Goal for VWSi4 (C2/m): find the thickness of a film with (100) faces that gives a surface energy of 2.220 J/m², to within 0.004 J/m². Runs are done in VASP at the PBE level. Calculations are limited to 3.9, 7.9, 11.8 and 15.7 Å.

Starting at 7.9 Å, the calculation gives 2.260 J/m². Too high so far, and one run does not show which way to go. A second run at 11.8 Å gives 2.297 J/m². The last step went the wrong way. On the other side, at 3.9 Å, the value is 2.219 J/m². Close enough to 2.220 J/m². Stopped after three runs.